## Which pressure brings the Debye temperature of Ru (hcp) to a set value?

You vary the pressure for Ru (hcp) until its Debye temperature comes to 579.12 K within 0.50 K. The calculations run in VASP 6.6.1 with PBEsol. You can run the calculation only at 0, 1.5, 3 and 4.5 GPa.

A first calculation at 0 GPa gives 575.10 K.

The first value is too low, and the setting behind it already lies at the edge of the range. The remaining candidates all lie on one side, and 1.5 GPa comes next. It yields 578.80 K. This lies within the tolerance, so the search stops.